Finding, among crystals of three elements, a crystal that meets a required minimum direct gap

Which of 16 crystals of three elements has a minimum direct gap of 1.71 eV, within 0.10 eV? Calculations with LDA in CP2K answer this, one candidate at a time.

For each of the candidates, the formation energy has been determined in previous calculations. The values are as follows.

```
candidate  structure  formation energy (eV/atom)
Ga2BrN         P-6m2                      -0.380
NaBiO3          R-3c                      -1.171
Al2BN3          P3m1                      -1.432
BiPO4           Cmcm                      -2.095
Al2CdS4       spinel                      -1.135
MgSiN2          P3m1                      -1.122
Zn2TeSe        I-42d                      -0.543
Ca6As3P         R-3m                      -0.932
YPO4        I4_1/amd                      -3.357
ScInN2          R-3m                      -1.180
RbSnAs        P6_3mc                      -0.401
AlB3P4          Imm2                       0.230
Al3BN4         P-43m                      -1.523
In5BP6            Cm                      -0.142
MgZnO2          C2/m                      -2.203
MoSeS         P6_3mc                      -0.891
```

Earlier results for crystals of three elements show that those with a higher formation energy mostly have a smaller minimum direct gap. This guides the choice among the candidates.

1. Taking RbSnAs as the first candidate, we obtain a minimum direct gap of 0.44 eV.
2. Being too low, this points towards a lower formation energy. The candidate MgSiN2, with a formation energy of -1.122 eV/atom, gives 1.81 eV.

The value lies within the tolerance, so this is the crystal the search was meant to find.